Locating a required density among crystals that contain titanium

Among 13 crystals that contain titanium, a crystal with a density of 10.4 g/cm³, within 0.3 g/cm³, is sought. Candidates are calculated one after another with PET-MAD-S 1.6, using UPET 0.3.1.

The table below gives the known mean atomic mass of every candidate.

```
candidate,structure,mean atomic mass (u)
TiTa,P-3m1,114.41
TiRuC,P-62m,53.65
ZrHfTi2S8,P422,51.83
Ti2AlPt,P3m1,79.45
TiTaCu2,Heusler,88.98
TiSi2N4,I-42d,22.87
Ti2W3CN4,P3m1,71.53
HfTiAl4,F-43m,55.71
Ti2WSiC2,P6_3mc,55.28
ZrTiO4,P2_12_12,33.85
TiNb2C3,P-3m1,44.95
Ti3CN2,P-3m1,30.60
KTiCuN2,P-4m2,35.70
```

In earlier results for crystals that contain titanium, the densities and mean atomic masses mostly rise together: a higher mean atomic mass goes with a higher density. The search draws on this.

1. The first calculation concerns HfTiAl4. Its density comes out at 5.6 g/cm³.
2. To bring the result up, a candidate with a higher mean atomic mass is needed. The next calculation is for TiTaCu2, with a mean atomic mass of 88.98 u, and gives 10.2 g/cm³.

This crystal is therefore the one sought, and the search ends here.